The task is to pick out, from 11 crystals of space group C2/m, one that has an effective electron mass of 0.42 mₑ within 0.01 mₑ. We calculate the effective electron mass for a single candidate at a time with LDA, run in SIESTA 5.4.2. It is important to know that the atomic positions and cell shapes came from an earlier relaxation with r2SCAN. The band gap of each candidate is already known from earlier calculations, and the table below lists it.

```
candidate  band gap (eV)
Y2Si2O7            4.717
Mg3Zn2O5           2.869
Ga2O3              2.101
Al4GeO8            3.863
Mg3ZnS4            1.573
Sc3GaN4            0.456
Y2Hf2O7            4.285
YSc2InN4           0.811
ZnH8Br2N4          4.286
Mg2TaN3            1.085
Ga4GeO8            2.132
```

Earlier work on crystals of space group C2/m shows a trend that helps here, since a larger band gap tends to come with a larger effective electron mass. Following this trend, we can pick the next candidate more sensibly.

We begin with Mg3Zn2O5, whose effective electron mass comes out as 0.29 mₑ. This is too low, so we next try a crystal with a larger band gap: Y2Si2O7, whose band gap is 4.717 eV. It gives 0.54 mₑ. A linear estimate from the last two results gives a band gap of about 3.830 eV. The closest remaining candidate is Al4GeO8, at 3.863 eV. The result is 0.42 mₑ. So this is the crystal we were looking for, with a result close enough to 0.42 mₑ. The search took three runs.